Here we want to know what share of Sc replaced by Ga brings the density of Sc2O3 (R-3c) to 5.6 g/cm³, within a tolerance of 0.1 g/cm³. Each step is a calculation with PBEsol using GPAW. For this question, the allowed settings are 0, 25, 50, 75 and 100 %. A run at any other setting is not possible.

To begin, a run at 0 % yields 4.0 g/cm³. At this point the search has one direction open: the first run used an end setting and its value was too low. So 25 % is next, and it gives 4.5 g/cm³. Using a straight line through the two latest results, the estimate is about 80 %. The closest setting we can use is 75 %, and it yields 5.6 g/cm³. Since this lies within the tolerance, no further runs are needed.